For HfSe2 (CdI2 type), runs with PBE+D3(BJ) in VASP 6.6.1 search for the biaxial strain in the (0001) plane that brings the minimum direct gap to 1.243 eV, within 0.010 eV. At settings other than 0, +1, +2 and +3 %, no runs can be done.

The search begins at 0 %, with a result of 1.382 eV.

Starting from an extreme setting gave a value that was too high. That leaves settings on one side only, and +2 % comes next, with a result of 1.238 eV.

This falls within the tolerance, so the search for 1.243 eV ends with two runs.

Exactly 1.243 eV would correspond, by interpolation, to about +1.93 %.